# Screening of crystals of space group R-3m for a target band gap

The task is to identify which of 10 crystals of space group R-3m has a band gap of 1.73 eV within 0.10 eV. Candidates are calculated one after another with PBE, using VASP. The candidates are listed below together with their formation energy, taken from earlier calculations.

<table>
<tr><th>candidate</th><th>formation energy (eV/atom)</th></tr>
<tr><td>LaNdBi2</td><td>-0.99</td></tr>
<tr><td>YGa4N5</td><td>-0.24</td></tr>
<tr><td>Mn3SnN</td><td>-0.21</td></tr>
<tr><td>Pb5Se3S2</td><td>-0.56</td></tr>
<tr><td>LiSbF4</td><td>-2.38</td></tr>
<tr><td>InFe2Co4Si</td><td>-0.15</td></tr>
<tr><td>LaLuH6</td><td>-0.52</td></tr>
<tr><td>Mg3ZnSi4N8</td><td>-0.76</td></tr>
<tr><td>SrMgI4</td><td>-1.28</td></tr>
<tr><td>Cd7Te6Se</td><td>-0.30</td></tr>
</table>

Earlier results for crystals of space group R-3m show that those with a higher formation energy mostly have a smaller band gap. This was used to guide the choice of candidates.

The first candidate is InFe2Co4Si, for which a band gap of 0.00 eV is obtained. Since the value is too low, the search moves to a lower formation energy. For LaNdBi2, with -0.99 eV/atom, 0.00 eV is obtained. As the value falls short of the target, a candidate with a lower formation energy is chosen, namely LiSbF4 (-2.38 eV/atom), which yields 3.53 eV. This result is too high, so a crystal with a higher formation energy is taken next: SrMgI4, with a formation energy of -1.28 eV/atom. It gives 1.79 eV. This is within the tolerance of the target, 1.73 eV, and this crystal is therefore identified as the one sought. The search ended after four runs.